## Finding the share of Be replaced by Cd at which Be (hcp) reaches the wanted density

At which share of Be replaced by Cd does the density of Be (hcp) come to 7.665 g/cm³, within 0.300 g/cm³? We answer this with PBEsol calculations in Quantum ESPRESSO 7.5. At present, runs can be done only at 0, 16.7, 66.7, 83.3 and 100 %.

The first result, at 83.3 %, is 8.345 g/cm³. Too high. One point gives no direction, so the second run is at 66.7 %, giving 7.679 g/cm³. The target, 7.665 g/cm³, is met within tolerance. Search complete.